Finding the right pressure for the volume per atom of YCd4SbO4 (P4/mmm)

For YCd4SbO4 (P4/mmm), we want a volume per atom of 17.039 Å³ (within 0.070 Å³) and ask which pressure gives it. Calculations with PBE in the unnamed code were used to find out. The runs were limited to 0, 2.5, 5 and 7.5 GPa, so no other settings were available to us.

We started at 0 GPa and got 18.462 Å³. So far the value is too high. We know that pressure lowers the volume per atom, so the next step was 5 GPa, which gave 17.405 Å³. A linear estimate based on the last two runs gives about 6.7 GPa. We ran 7.5 GPa, as close to that as possible, and obtained 16.993 Å³. So the answer is 7.5 GPa, where the value is 16.993 Å³. Getting there took three runs.